Target density in crystals of space group Pm: candidate search

Which of 15 crystals of space group Pm has a density of 8.5 g/cm³, within 0.2 g/cm³? The density is calculated with MACE-MPA-0 in MACE for one candidate at a time. Candidates, with mean atomic mass as already known:

| candidate | mean atomic mass (u) |
|---|---|
| Ni6PdIrSi8 | 54.72 |
| MgBe3O4 | 14.42 |
| ZrGe3O8 | 36.43 |
| Mg3Zn5Se8 | 64.47 |
| Al2GaInP2N2 | 41.06 |
| AlGa2As2N | 55.05 |
| Nb3Ni4WSi4 | 67.47 |
| Ge2BiSb3Te8 | 124.31 |
| Al3GaAs2P2 | 45.31 |
| Mn2Cu4SiGeS8 | 45.08 |
| Mg4CdPdAs4 | 61.57 |
| Nb3Ir4WSi4 | 111.98 |
| TaV2BiO10 | 46.56 |
| Ga6SbAs2P3 | 65.24 |
| Co2IrRuSi4 | 65.44 |

Among crystals of space group Pm, a higher mean atomic mass mostly goes with a higher density, according to earlier results. The search uses this.

Starting with Nb3Ir4WSi4, the calculation gives 12.6 g/cm³. Above target. Nb3Ni4WSi4, whose mean atomic mass is lower at 67.47 u, gives 8.4 g/cm³. This crystal satisfies the search for 8.5 g/cm³. Total: two runs.